Target: a density of 4.520 g/cm³ for AlCuAs2P2 (C2), within 0.007 g/cm³. Variable: biaxial strain in the (001) plane. Method: PBEsol in GPAW 26.7.0. Only the following settings are available: -1.5, -1, -0.5 and 0 %.

The search begins at 0 %, with a result of 4.501 g/cm³. Because stretching a crystal usually lowers its density and the current value is too low, the next setting to try is -0.5 %. This yields 4.536 g/cm³. No setting meets the tolerance. -0.5 % and 0 % are neighbouring settings. The target 4.520 g/cm³ lies between their results, but neither result is close enough. The closer one is -0.5 %, with 4.536 g/cm³. A straight line between the two results reaches the target at about -0.27 %.